Search over biaxial strain in the (001) plane for CaSiO3 (cubic perovskite). Goal: mean nearest-neighbour distance 1.903 Å ± 0.001 Å. Each run uses r2SCANh in VASP 6.6.1. Runs are available only at -2.25, -1.5, -0.75 and 0 %.

Starting at 0 %, the calculation gives 1.931 Å. The result so far is too high, and stretching a crystal usually moves its atoms apart. This points to -1.5 %, which gives 1.912 Å. From a straight line through the two latest results, the target is expected near -2.21 %. At -2.25 %, the nearest setting available, the result is 1.903 Å. The target is 1.903 Å, and this result is within tolerance. The search ends after three runs.